For ScAlO3 (I4/mcm), we look for the pressure that gives a density of 4.57 g/cm³ within 0.01 g/cm³. Each run is a calculation with PBEsol in VASP. The setup permits calculations at 0, 4, 8 and 16 GPa, and no other values can be chosen.

A first calculation is made at 0 GPa. The result is 4.27 g/cm³. The value obtained so far is too low. Since pressure raises the density, the next run uses 8 GPa, which gives 4.42 g/cm³. From the last two runs, a linear estimate gives about 16.0 GPa. The next run is made at 16 GPa, the setting closest to it, with the result 4.56 g/cm³. Since this is within the tolerance, the search is complete.